**Finding the biaxial strain in the (0001) plane that gives Zn3CdSeS3 (R3m) a wanted mean nearest-neighbour distance**

Question: what biaxial strain in the (0001) plane gives Zn3CdSeS3 (R3m) a mean nearest-neighbour distance of 2.4269 Å, within 0.0010 Å? Runs at several settings with SevenNet-0 in SevenNet 0.13.0 answer it. Only the following settings can be run: 0, +1, +2 and +3 %.

A first calculation at 0 % gives 2.4137 Å. Current value: too low. Because stretching a crystal usually moves its atoms apart, the search moves toward +2 %. Result: 2.4309 Å. The target lies between the results at 0 % and +2 %, so the next run is at +1 %, between them. It gives 2.4267 Å. The result falls within the tolerance. No further runs are needed.